The search covers 11 crystals of four elements, looking for one with a maximum zone-centre phonon frequency without LO shift of 725 cm⁻¹, within 20 cm⁻¹. Each candidate is calculated separately with PET-MAD-S 1.6 in UPET 0.3.1. From earlier calculations, the mean nearest-neighbour distance of each candidate is already known:

```
candidate            mean nearest-neighbour distance (Å)
LiCdAu2Pt4 (Pmmm)                                   2.78
YScGa2N4 (R-3m)                                     2.21
KTlAs2F12 (P-1)                                     1.89
MgScSe2I (I-4m2)                                    2.67
CsAgClF (P4/mmm)                                    2.61
Mg3Cd4Te6Se (R3m)                                   2.78
AlCuMo2Se8 (P2)                                     2.49
Be3GaBi2P (P-6m2)                                   2.39
AlGa2As2N (P3m1)                                    2.20
HfTi2CN2 (I4mm)                                     2.12
MgPb2TeSe2 (I4/mmm)                                 2.93
```

Earlier results for crystals of four elements show that those with a larger mean nearest-neighbour distance mostly have a lower maximum zone-centre phonon frequency without LO shift. This guides the choice of the next candidate.

We begin with MgScSe2I. Its maximum zone-centre phonon frequency without LO shift comes out as 288 cm⁻¹.

The result is too low. Aiming higher, we pick a candidate with a smaller mean nearest-neighbour distance, namely KTlAs2F12 with 1.89 Å, and obtain 726 cm⁻¹.

The value lies within the tolerance, which makes this crystal the answer to the search.